A volume per atom of 13.2 Å³, within 0.1 Å³, is sought among 11 crystals of space group I4/m. For this purpose, the candidates are calculated individually with VASP at the r2SCAN level.

The candidates are listed below together with their mean atomic masses, which are known in advance.

```
candidate  mean atomic mass (u)
Ca2ZrTiO6                    32
Ba2AgSbO6                    60
La2InRuO6                    59
Sr2CoWO6                     51
AlCu4                        56
Sr2FePbO6                    53
Ca2ZnMoO6                    34
ZrSnPb2O6                    72
Co2NiPt12                   168
TiRuPb2O6                    66
AlNi4                        52
```

In earlier results for crystals of space group I4/m, the mean atomic mass and the volume per atom mostly increase together. This relation, limited to crystals of space group I4/m, served as a guide in the search.

Starting with Ca2ZnMoO6, a value of 11.7 Å³ is obtained.

With the result below the target, ZrSnPb2O6 is selected next for its higher mean atomic mass of 72 u. This yields 13.8 Å³.

A linear estimate from the two most recent results points to a mean atomic mass of about 61 u. The nearest remaining candidate is Ba2AgSbO6, with 60 u, for which 14.6 Å³ is obtained.

The result for Ba2AgSbO6 departs from the target despite the rule of thumb. Since the mean atomic mass is evidently not all that matters, the search is continued with the remaining candidates. As the value exceeds the target, a candidate with a lower mean atomic mass is chosen, namely Sr2CoWO6 (51 u), which yields 12.4 Å³.

Assuming a linear relation between the last two points, the target corresponds to a mean atomic mass of roughly 54 u. Among the candidates left, Sr2FePbO6 is closest at 53 u, and it yields 13.1 Å³.

The search ends with Sr2FePbO6, for which 13.1 Å³ is obtained, meeting the target of 13.2 Å³.